This search finds the biaxial strain in its plane that gives GaTe (single layer) a minimum direct gap of 1.279 eV, within 0.030 eV. Each run is a PBE calculation in VASP 6.6.1. Only the settings 0, +0.8, +1.6 and +2.4 % can be computed.

The first run, at 0 %, gives 1.663 eV. Starting from an end of the range gave a value that was too high. All remaining settings lie on one side, and +1.6 % is next. The result is 1.363 eV. The linear estimate from the last two runs is about +2.05 %. The closest setting available is +2.4 %, which gives 1.229 eV. No available setting reaches 1.279 eV within tolerance. The target lies between the results for +1.6 % and +2.4 %, and +2.4 % is the closer, at 1.229 eV. A linear estimate places the target at about +2.10 %.